This section searches 11 films with (100) faces for an ionisation energy of 4.7 eV within 0.2 eV, calculating one candidate at a time with PBE in CP2K. The geometries on which these values rest were obtained by relaxation with PBEsol.

Values of the band gap are available for every candidate from prior calculations. They are given in the table.

```
candidate       crystal structure    film  band gap (eV)
BaZnAsF(100)               P4/nmm   8.4 Å           1.06
Al3Ga2Sb5(100)                 C2   9.7 Å           0.53
Al2GaAs2P(100)               Imm2   7.9 Å           1.11
Na3VO4(100)                 I-42m   5.0 Å           2.61
HfGeO4(100)                  Cmmm   6.5 Å           1.63
Sc5AlN6(100)                 C2/m   6.6 Å           0.43
TaAlO4(100)                  C2/m  11.6 Å           3.99
ScGaO3(100)                  C2/m  12.5 Å           3.58
LaNbSi2O8(100)              I-4m2  10.3 Å           2.43
NbAlO4(100)                  C2/m  11.6 Å           3.31
CaLi2GeO4(100)              I-42m   5.1 Å           3.45
```

Within films with (100) faces, those with a larger band gap have in earlier results mostly shown a higher ionisation energy. The next candidate is chosen with this in mind. For CaLi2GeO4(100), the first candidate, the calculation gives 6.9 eV. Being above the target, the result points to a crystal with a smaller band gap. For HfGeO4(100), with 1.63 eV, the calculation gives 8.2 eV. Contrary to expectation, the calculation for HfGeO4(100) moves the result away from the target. The band gap is therefore not decisive by itself. The search is continued. Since the value is too high, the search moves to a smaller band gap and takes Sc5AlN6(100) (0.43 eV), which yields 3.3 eV. A straight line through the last two results places the target at a band gap of about 0.77 eV. Of the remaining candidates, Al3Ga2Sb5(100) comes nearest (0.53 eV), and it gives 4.6 eV. This is the crystal that was looked for, and the search stops here.